Among 12 crystals of four elements, which one has a volume per atom close to 13.823 Å³? We accept anything within 0.800 Å³. Each run is a PET-OMat-S+D3(BJ) calculation in UPET. The mean atomic mass is available for all candidates. Here are the values:

\begin{tabular}{lrr}
\hline
candidate & structure & mean atomic mass (u) \\
\hline
AlIn4Sb3As2 & Cm & 100.14 \\
GaAgTeSe & I2\_12\_12\_1 & 96.04 \\
YAlInN3 & P2\_1 & 45.45 \\
WMoTeS3 & Pm & 83.93 \\
Cs3La3Si2Cl4 & Cc & 84.45 \\
MgZn2Te2Se & Imm2 & 81.54 \\
W3MoSe4S4 & P3m1 & 90.97 \\
Mg2In2Te2Se3 & P-3m1 & 85.60 \\
ZnBeTeSe & P3m1 & 70.24 \\
Cd2Hg2Te3Se & Cm & 135.97 \\
Cd2HgTe2S & Imm2 & 118.78 \\
Sr2ScTaO6 & P4/mmm & 49.71 \\
\hline
\end{tabular}

Here is a rule of thumb for crystals of four elements. When the mean atomic mass is higher, the volume per atom is mostly larger, too. Earlier results support this, and we use it to choose.

1. Take GaAgTeSe first. It gives 27.382 Å³.
2. The result is too high, so the next mean atomic mass should be lower. Sr2ScTaO6 has 49.71 u. It gives 13.396 Å³.

That is close enough to the target. This crystal is the one, and it took two runs to find.